# Finding the strain along [11-20] under uniaxial stress at which NiS2 (P6_3mc) reaches a target volume per atom

The aim here is to find the strain along [11-20] under uniaxial stress at which the volume per atom of NiS2 (P6_3mc) equals 16.569 Å³ to within 0.010 Å³. The calculations use rVV10 as implemented in the unnamed code. Calculations are available only at -3.6, -2.4, -1.2 and 0 %.

Beginning at −2.4 %, the calculation returns 16.655 Å³. It is known that stretching a crystal usually gives it more volume. Given a result that is too high, the search continued with −3.6 %, which gave 16.576 Å³. With this result inside the tolerance, the search is complete.